The task is to find a minimum direct gap of 2.1 eV, within 0.1 eV, among 10 crystals of space group Cm. Candidates are calculated one at a time using optB88-vdW in CP2K. Before these calculations, all structures were relaxed with a different method, PBE+D3(BJ).

For every candidate, the mean atomic mass is known beforehand and given below.

| candidate | mean atomic mass (u) |
|---|---|
| W2MoS6 | 73 |
| Bi2Sb2Te4SeS | 128 |
| Sn4Se3S5 | 73 |
| Al2BAsN4 | 24 |
| WMoSe3S | 91 |
| GaInTeSe | 98 |
| GaIn3TeSe3 | 97 |
| W2Se3S | 106 |
| WMo2S6 | 63 |
| ScAl2BN4 | 21 |

For crystals of space group Cm, earlier results link a higher mean atomic mass to a smaller minimum direct gap in most cases. Candidates are picked with this in mind. The first result, for GaInTeSe, is 0.2 eV. To raise the value, the next candidate has a lower mean atomic mass. This is ScAl2BN4 at 21 u, giving 2.1 eV. That meets the target of 2.1 eV within the tolerance. The search ends here, after two runs.